This entry searches for the biaxial strain in the (001) plane at which the lattice thermal conductivity at 300 K of RuAs2 (Pnnm) is 28 W/(m K), allowing 1 W/(m K). PET-MAD-S 1.6 calculations in UPET supply the values. The calculations can be set up at -1, 0, +1 and +2 %, and at no other settings.

Starting at 0 %, the calculation gives 33 W/(m K). That is higher than wanted. A second run at -1 %, to find the direction, gives 34 W/(m K). That moved away from the target. Going the other way, to +1 %, gives 31 W/(m K). That moved toward the target without reaching it. Going further, to +2 %, gives 28 W/(m K). With this result inside the tolerance, the search is complete after four runs.